Which of 13 films with (11-20) faces has a surface energy of 2.085 J/m², to within 0.100 J/m², is determined by calculating one candidate after another with PBE in VASP 6.6.1.

The following table lists the mean nearest-neighbour distance of the candidates as determined in earlier calculations.

```
candidate	crystal structure	film	mean nearest-neighbour distance (Å)
LiAlO2(11-20)	R-3m	4.2 Å	1.86
TlSbTe2(11-20)	R-3m	9.0 Å	2.98
ZrTiC2(11-20)	R-3m	6.4 Å	2.07
TaVC(11-20)	P3m1	4.5 Å	2.02
InCuSe2(11-20)	R3m	4.2 Å	2.46
MgPtO2(11-20)	R-3m	7.4 Å	1.95
ZrHfN2(11-20)	P-6m2	9.5 Å	2.18
Al2In3As2P3(11-20)	R3m	4.1 Å	2.44
AlGaSbP(11-20)	R3m	4.2 Å	2.40
MgBeO2(11-20)	P3m1	7.6 Å	1.68
AlCuAg(11-20)	R3m	5.7 Å	2.52
ZnHgS2(11-20)	P3m1	4.0 Å	2.33
ZnSiN2(11-20)	R-3m	7.1 Å	1.91
```

The choice of the next candidate was guided by earlier results for films with (11-20) faces, according to which the surface energy mostly falls as the mean nearest-neighbour distance rises.

The first candidate is TlSbTe2(11-20), for which a surface energy of 0.180 J/m² is obtained. With the result below the target, AlGaSbP(11-20) is selected next for its smaller mean nearest-neighbour distance of 2.40 Å. This yields 0.384 J/m². Since the value is too low, the search moves to a smaller mean nearest-neighbour distance. For LiAlO2(11-20), with 1.86 Å, 2.127 J/m² is obtained. This crystal is thus the one sought, and no further candidates were calculated. In total, three runs were made.